Finding the strain along [100] under uniaxial stress that gives Al2In2S5O (C2) a chosen volume per atom

At what strain along [100] under uniaxial stress does the volume per atom of Al2In2S5O (C2) reach 17.81 Å³, to within 0.01 Å³? We answer this with calculations using r2SCAN in the unnamed plane-wave code. The set of available settings is limited to -2, -1, 0, +1 and +2 %.

Starting at +2 %, we obtain 18.07 Å³.

The current value is too high, and stretching a crystal usually gives it more volume. This points towards 0 %, where the result is 17.94 Å³.

From a straight line through the two most recent points, the target lies near -2.0 %. At -2 %, the nearest available setting, the result is 17.81 Å³.

That is within the tolerance, so the search finishes after three runs.